The band gap of ZnSe (zinc blende) and the biaxial strain in the (110) plane needed to reach a given value

For ZnSe (zinc blende), we look for the biaxial strain in the (110) plane that brings the band gap to 2.54 eV, allowing a deviation of 0.03 eV, and we do so by running mBJ calculations in VASP. All crystal structures had first been relaxed with PBEsol, and the calculations were then carried out on those structures. The calculations, however, can be carried out only at 0, +1, +2 and +3 %, so any answer has to come from among these settings.

The search opens with a run at 0 %, which gives 2.87 eV.

The first run was made at one end of the range of settings, and its value came out too high. Only settings on one side of it are left to try, so we turn next to +2 %, which gives 2.62 eV.

Fitting a straight line to the last two points, we expect the target at about +2.6 %, so the next run is at +3 %, the nearest available setting. It yields 2.48 eV.

Between the neighbouring settings +2 % and +3 % the result passes through the target of 2.54 eV, but neither of them lands within the tolerance. The best we can offer is +3 %, at 2.48 eV. A straight line through the two results suggests that the target corresponds to roughly +2.6 %.